Using PBEsol in VASP, we search for the pressure at which the volume per atom of LuYAl2O6 (P-3m1) equals 10.815 Å³ to within 0.050 Å³. In answering this, we are restricted to the settings at which a run can be made, namely 0, 5, 10 and 20 GPa.

Our first run is made at 0 GPa and returns 11.368 Å³. To correct a value that is too high, we use the fact that pressure lowers the volume per atom. It points to 5 GPa as the next setting, for which we find 11.089 Å³. Fitting a straight line to the last two points, we expect the target at about 9.9 GPa, so the next run is at 10 GPa, the nearest available setting. It yields 10.842 Å³. This meets the target of 10.815 Å³ within the tolerance, which brings the search to an end.